For CoNiSi4 (R-3m), the biaxial strain in the (0001) plane is to be found at which the strain normal to the plane comes to -0.6 % ± 0.1 %. Each setting is calculated with r2SCAN in VASP. Calculations are available only at the following settings: -2, -1, +1 and +2 %.

We begin at +2 %, which yields -1.2 %. The present result is too low, and a crystal that is stretched in a plane usually gets thinner across it. This points to -1 % as the next setting. There the value comes out at 0.6 %.

A straight line through the last two runs reaches the target at about +1.0 %. The nearest available setting is +1 %, which gives -0.6 %. The result lies close enough to the target of -0.6 %, and the search stops after three runs.